At which biaxial strain in the (001) plane does the density of CrW3C2N2 (Fmm2) reach 13.623 g/cm³, within 0.030 g/cm³? SevenNet-0 calculations in SevenNet 0.13.0 are used to find out. Runs are available only at -2.4, -1.2, 0, +1.2 and +2.4 %.

Run 1 at 0 %: 13.479 g/cm³. The current value is too low, and stretching a crystal usually lowers its density. This points to −1.2 % as the next setting. It gives 13.629 g/cm³. The value falls inside the tolerance, and the search ends here. The exact target of 13.623 g/cm³ would lie near −1.15 %, judging by interpolation between runs.